This search concerned the biaxial strain in the (11-20) plane needed for InCuO2 (P6_3/mmc) to reach a mean nearest-neighbour distance of 1.8938 Å, within 0.0020 Å. The mean nearest-neighbour distance was calculated with PBEsol, using VASP 6.6.1. Only the settings -1.6, -0.8, 0, +0.8 and +1.6 % were available for the runs.

The first run, at +0.8 %, gave 1.9225 Å. At this stage the result was too high. It is known that stretching a crystal usually moves its atoms apart, so the search moved to 0 %. There the value was 1.9147 Å. A linear estimate from the last two runs put the target at about -2.14 %, so the next run was made at the nearest available setting, -1.6 %. It gave 1.8933 Å. The search was therefore finished, having reached 1.8938 Å within the tolerance.

Each run described above appears in the table below, ordered by when it was made.

| strain (%) | mean nearest-neighbour distance (Å) |
|---|---|
| 0.8 | 1.9225 |
| 0 | 1.9147 |
| -1.6 | 1.8933 |